For LuTiSeO6 (P312), the pressure is to be found at which the lattice parameter c equals 4.6099 Å within 0.0090 Å. To this end, a series of calculations is performed in Quantum ESPRESSO with PBE. Runs were possible at 0, 4, 8 and 12 GPa only, and the discussion below is confined to these settings.

As a starting point, the calculation at 0 GPa gives 4.7343 Å.

At 8 GPa, the calculation gives 4.6051 Å. This setting was selected because the preceding value was too high and because pressure usually shortens the lattice parameters.

As this value is within the tolerance of the target, the search is concluded, having required two runs in total.

Interpolation between the calculated points indicates that exactly 4.6099 Å would correspond to a setting of about 7.70 GPa.